The search covers 14 crystals of space group P3m1 that contain palladium, with the aim of finding a density of states near the Fermi level of 1.259 states/eV per atom (tolerance 0.040 states/eV per atom). Candidates were calculated one after another with PBEsol in VASP.

The candidates and their volumes per atom, as obtained in earlier calculations, are as follows.

```
candidate      volume per atom (Å³)
Mn2Co3Pd                     11.145
NiPdSi                       12.596
Co3Ni2Pd                     11.239
MnFeNiPd                     11.361
In2NiAuPd2                   15.921
InPd                         18.779
NiAuPd2                      14.321
CuPdSnSb                     19.255
AgPdSnSb                     21.396
InCoAgPd3                    15.202
InCu2Pd2SnBi2                20.215
AlIn5Pd3                     20.708
Co2Pd2SiGe                   12.706
AuPdSnSb                     21.295
```

Within crystals of space group P3m1 that contain palladium, earlier results link a larger volume per atom to a lower density of states near the Fermi level in most cases. The candidates were chosen on this basis.

The calculation for InPd, taken first, yields 0.456 states/eV per atom.

This is below the target, so a crystal with a smaller volume per atom was chosen next: Mn2Co3Pd, whose volume per atom is 11.145 Å³. It gives 1.280 states/eV per atom.

This crystal meets the criterion, and the search stops here.